**Finding the biaxial strain in the (001) plane that gives Ag2GePbTe4 (Ama2) the wanted density**

This section asks which biaxial strain in the (001) plane gives Ag2GePbTe4 (Ama2) a density of 6.51 g/cm³, within 0.01 g/cm³. Each run is a PET-OMat-S calculation in UPET 0.3.1. We can run calculations at -2.4, -1.6, -0.8 and 0 %, and at no other settings.

The first run, at 0 %, gives 6.41 g/cm³. So far the value is too low. Since stretching a crystal usually lowers its density, the next run moves to the side that this points to, with −0.8 %, and gives 6.46 g/cm³.

A linear estimate through the two most recent results points to about −1.60 %. At −1.6 %, the nearest setting available, we get 6.51 g/cm³. Since this lies within the tolerance, no further runs are needed.